Screening crystals that contain arsenic for a target longitudinal speed of sound

Sought is the one among 11 crystals that contain arsenic whose longitudinal speed of sound equals 4.73 km/s within 0.09 km/s. Each candidate is calculated in turn with r2SCAN using VASP 6.6.1. Already available for all candidates is the mean atomic mass, listed here.

```
candidate   structure  mean atomic mass (u)
AlInAs2         P-4m2                 72.91
In2AsP           Pmm2                 83.88
GaAs        NiAs type                 72.32
Al3GaSbAs3        R3m                 62.15
GaIn2AsP2          Cm                 72.71
PbAs2O6         P-31m                 50.34
Al4Bi2SbAs      P-42m                 90.32
Al3As2P          P3m1                 43.63
Al2AsP            R3m                 39.96
BeSnAs2         I-42d                 69.39
AlBAs2          P-4m2                 46.91
```

Guiding the choice is a trend seen in earlier results for crystals that contain arsenic: a higher mean atomic mass mostly goes with a lower longitudinal speed of sound. The first candidate is Al3GaSbAs3, with a longitudinal speed of sound of 5.42 km/s. Since the result is too high, the next candidate has a higher mean atomic mass. AlInAs2, with 72.91 u, gives 4.93 km/s. Too high. Moving to a higher mean atomic mass, the next choice is In2AsP (83.88 u), which yields 4.52 km/s. After three runs, the search ends without a match. The results and the guiding rule place the mean atomic mass of the wanted crystal between 72.91 u and 83.88 u, but no candidate not yet tried lies in that interval. Closest result: AlInAs2, with 4.93 km/s.